# Which of the crystals of space group Pmm2 reaches the wanted maximum zone-centre phonon frequency without LO shift?

Which of 14 crystals of space group Pmm2 has a maximum zone-centre phonon frequency without LO shift of 183.51 cm⁻¹, within 20.00 cm⁻¹? We calculate the maximum zone-centre phonon frequency without LO shift one candidate at a time with SevenNet-l3i5 in SevenNet 0.13.0. Previous calculations supply the mean nearest-neighbour distance for all candidates. We list them here.

| candidate | mean nearest-neighbour distance (Å) |
|---|---|
| BaZr2GeO6 | 2.14 |
| CaHf2PbO6 | 2.13 |
| ZrHfNb2O8 | 2.19 |
| BaZr2PbO6 | 2.21 |
| Ba2TiSnO6 | 2.16 |
| BaZr2SnO6 | 2.18 |
| LuYZrTa | 3.10 |
| PtIrW2 | 2.76 |
| CsBiTeSe | 3.06 |
| CoNiSiGe | 2.35 |
| CoPdSbAs | 2.51 |
| Ag3Pt3SnSb | 2.76 |
| Al4NiRh2Ir | 2.56 |
| WMoN2 | 2.19 |

We choose candidates using a trend from earlier results for crystals of space group Pmm2: where the mean nearest-neighbour distance is larger, the maximum zone-centre phonon frequency without LO shift is mostly lower. We start with BaZr2SnO6, which gives 654.17 cm⁻¹. Since the value is too high, we try PtIrW2, which has a larger mean nearest-neighbour distance (2.76 Å). It gives 181.03 cm⁻¹. This is the crystal we look for, and no further candidates are needed.